A screen of crystals of space group Pnnm that contain oxygen by minimum direct gap

The task is to find, among 9 crystals of space group Pnnm that contain oxygen, one with a minimum direct gap of 4.8 eV, to within 0.2 eV. Each candidate is calculated separately with PBEsol in VASP 6.6.1. The mean atomic mass of each candidate is already known and is listed in the table below.

```
candidate  mean atomic mass (u)
AlHO2                      15.0
GaHO2                      25.7
CoHO2                      23.0
Mg3B2O6                    17.3
AlGaCu2O4                  36.0
PtO2                       75.7
LaAuO2                     92.0
Bi2SO2                     96.4
Al2SiO5                    20.3
```

To choose among the candidates, we use what earlier results for crystals of space group Pnnm that contain oxygen show: a higher mean atomic mass mostly comes with a smaller minimum direct gap. The search starts with GaHO2, which gives 3.5 eV. Since the result lies below the target, we turn to a crystal with a lower mean atomic mass. This is Mg3B2O6, at 17.3 u, and it gives 5.6 eV. The last two points, on a straight line, reach the target at a mean atomic mass near 20.5 u. The nearest candidate still untried is Al2SiO5 (20.3 u), which gives 4.9 eV. The search ends with this crystal, after three runs.